At which strain along [110] under uniaxial stress does the volume per atom of TaNbTl2O6 (P4/mmm) equal 13.69 Å³, within 0.01 Å³? MACE-MPA-0+D3(BJ) calculations in MACE are used to answer this. Runs are available at 0, +1, +2 and +3 % and at no intermediate or further settings.

A first run at 0 % results in 13.55 Å³.
Because stretching a crystal usually gives it more volume, a value that is too low indicates which side to search. The next setting was +2 %, and the result was 13.64 Å³.
Drawing a straight line through the last two points puts the target near +3.1 %. The run at +3 %, the nearest available setting, gives 13.69 Å³.
This meets the target within the tolerance. The search stops here, with three runs made in total.